## Finding a target band gap for MgZnTl2H6 (Fm-3m) by varying the biaxial strain in the (110) plane

At which biaxial strain in the (110) plane does the band gap of MgZnTl2H6 (Fm-3m) reach 0.575 eV, within 0.006 eV? We answer this with calculations using LDA in Quantum ESPRESSO 7.5. The structures used here were relaxed beforehand with PBEsol, another method. Runs are available at 0, +0.8, +1.6 and +2.4 % and at no other settings.

To begin, we try 0 %. The result is 0.616 eV. The value from the first run, made at the end of the range, is too high. The remaining settings all lie on one side, so +1.6 % comes next. It yields 0.537 eV. The straight line through our last two points crosses the target near +0.83 %. Running at +0.8 %, the closest setting, gives 0.576 eV. That result is close enough to 0.575 eV, and we can stop.